At what share of Si replaced by Pb is the volume per atom of Si2GeSn (Pmm2) equal to 29.0 Å³, within 0.5 Å³? We settle this with PBEsol calculations in GPAW. Calculations can be done at 0, 25, 50, 75 and 100 % and at no other settings.

The first run, at 0 %, gives 23.9 Å³. We started at the edge of the range and landed too low. From here the search can only go one way, so we try 50 %. This gives 29.0 Å³. That meets the target, so we stop after two runs.